The minimum direct gap of RbPb2PBr2 (P-6m2) should come to 0.22 eV, within 0.01 eV. I search over the biaxial strain in the (0001) plane, with PBE in VASP. Only -2, -1, 0, +1 and +2 % can be computed, so I stay with those.

At 0 % the result is 0.28 eV. Too high. One run does not show which way to go, so I try -2 %. It gives 0.42 eV.

A linear estimate gives about +0.9 %. I take +1 %, the nearest setting, and get 0.22 eV. This is close enough to 0.22 eV. The search ends after three runs.